# Searching among crystals of three elements for a given minimum direct gap

The problem is to find which of 10 crystals of three elements has a minimum direct gap of 2.28 eV, within 0.10 eV. The minimum direct gap is calculated with PBEsol in ABINIT, for one candidate at a time. Each candidate's mean atomic mass is known already, and the table below lists it.

```
candidate              mean atomic mass (u)
Ga3InP4 (P-4m2)                       55.99
HfPtGe (half-Heusler)                148.73
Cd2SnO4 (Imma)                        58.22
YScO3 (P3m1)                          36.37
In4SeS3 (Pm)                          79.30
CsGeI3 (R3m)                         117.25
Al2Ga3N5 (R3m)                        33.32
AlGaSe3 (Cm)                          66.72
AlGa3O6 (Pm)                          33.21
LiSi2N3 (Cmc2_1)                      17.52
```

The choice is guided by a tendency seen in earlier results for crystals of three elements: a higher mean atomic mass mostly goes with a smaller minimum direct gap.

1. We begin with AlGaSe3, for which the calculation gives 0.93 eV.
2. As the result is too low, we proceed to Al2Ga3N5, whose mean atomic mass of 33.32 u is lower. The calculation gives 2.29 eV.

This meets the requirement, and the search is complete after two runs.